The aim is to find a crystal among 10 crystals that contain magnesium whose density is 3.571 g/cm³, accurate to 0.080 g/cm³. Candidates are run one at a time with SevenNet-l3i5 in SevenNet.

The following table lists the candidates together with their mean atomic mass, known beforehand.

| candidate | structure | mean atomic mass (u) |
|---|---|---|
| Mg3ZnF8 | Imm2 | 24 |
| MgZn3O4 | I-42m | 36 |
| CaMg2CdSe4 | Cm | 65 |
| MgZn2O3 | Cmc2_1 | 34 |
| MgMn2Te3 | P-3m1 | 86 |
| MgGeO2 | R-3m | 32 |
| MgZn3Cd2O6 | Cm | 45 |
| ScAlMgO4 | R3m | 23 |
| Mg10AlAs | Amm2 | 29 |
| Mg2Sn2As3 | R3m | 73 |

Earlier results for crystals that contain magnesium show that those with a higher mean atomic mass mostly have a higher density, which guides the choice.

1. For Mg10AlAs, the first candidate, the calculated density is 2.193 g/cm³.
2. Since the value is too low, a crystal with a higher mean atomic mass comes next. That is CaMg2CdSe4, at 65 u, and it yields 3.607 g/cm³.

That makes this the crystal we were after, and the search is complete.